This brief looks for the pressure at which Pt (fcc) has a lattice parameter a of 3.9186 Å, to within 0.0010 Å. The calculations use PBEsol and are run with GPAW. For reference, the available settings are 0, 1.5, 3, 4.5 and 6 GPa, and no others.

A first run is made at 4.5 GPa. The result is 3.8987 Å. It is known that pressure usually shortens the lattice parameters. With the current value too low, the next setting to try is 3 GPa, which yields 3.9051 Å.

A straight line through the last two runs reaches the target at about −0.2 GPa. The nearest available setting is 0 GPa, which gives 3.9184 Å. This lies within the tolerance, so the search ends after three runs.